We set out to find which of 10 crystals of space group C2/m that contain tellurium has a maximum zone-centre phonon frequency without LO shift of 294.15 cm⁻¹, within 5.00 cm⁻¹, calculating the maximum zone-centre phonon frequency without LO shift with PET-MAD-S 1.6+D3(BJ) in UPET 0.3.1 for one candidate at a time.

Earlier calculations have already given the volume per atom for every candidate, and these values are collected in the following table.

```
candidate     volume per atom (Å³)
GaTe                         30.32
Sb2Te2Se                     30.82
Bi2Sb2Te5Se                  32.96
W2TeSe3                      21.93
Bi4Te2Se3S                   30.18
Bi4Sb2Te9                    34.35
Bi2Sb2Te3Se3                 30.81
Sb4Te5Se                     31.95
Bi6Te3Se4S2                  30.11
BiSbTe2Se                    31.92
```

For crystals of space group C2/m that contain tellurium, previous results indicate that the maximum zone-centre phonon frequency without LO shift tends to be lower where the volume per atom is larger, and the choice of the next candidate followed this trend. For Sb2Te2Se, the first candidate, the maximum zone-centre phonon frequency without LO shift turned out to be 190.55 cm⁻¹. That was lower than wanted, so the search continued with W2TeSe3, which has a smaller volume per atom at 21.93 Å³. Its result was 296.20 cm⁻¹. This is the crystal that was sought, so the search ended here after two runs.